Using LDA in SIESTA, we determine at which biaxial strain in the (001) plane the volume per atom of Y2Mg3As4 (P-43m) comes to 27.9 Å³, within 0.1 Å³. Calculations are available only at the following settings: -0.75, 0, +0.75 and +1.5 %.

A first calculation at -0.75 % yields 27.6 Å³. The value so far is too low. Since stretching a crystal usually gives it more volume, the next setting to try is +0.75 %, which gives 28.1 Å³. Drawing a straight line through the last two points gives about +0.15 % for the target. The nearest setting we can use is 0 %. It gives 27.9 Å³. This meets the target within the tolerance, and the search stops after three runs.